## Screening crystals of space group R-3m for a target volume per atom

This study searches among 9 crystals of space group R-3m for one with a volume per atom of 21.01 Å³, to within 0.60 Å³, calculating candidates one by one with PBE+D3 in CP2K. The mean atomic mass of each candidate is known beforehand and appears in the table below.

| candidate | mean atomic mass (u) |
|---|---|
| LiIn | 61 |
| Cs2O | 94 |
| Ag2PSe | 81 |
| AlCd | 70 |
| NaAgCl2 | 50 |
| Bi2Te3 | 160 |
| NaAgF2 | 42 |
| NaAgBr2 | 73 |
| SrCaI2F2 | 70 |

The search is guided by a trend seen in earlier results for crystals of space group R-3m, where a higher mean atomic mass mostly comes with a larger volume per atom. The search starts with Cs2O. Its calculated volume per atom is 35.32 Å³. The value is above the target. The next candidate therefore has a lower mean atomic mass: NaAgF2, at 42 u, gives 14.08 Å³. A straight line through the last two results puts the target at a mean atomic mass of about 59 u. Of the candidates left, LiIn (61 u) comes nearest, and it gave 20.92 Å³. The result falls within the tolerance, so this crystal is the one sought, found after three runs.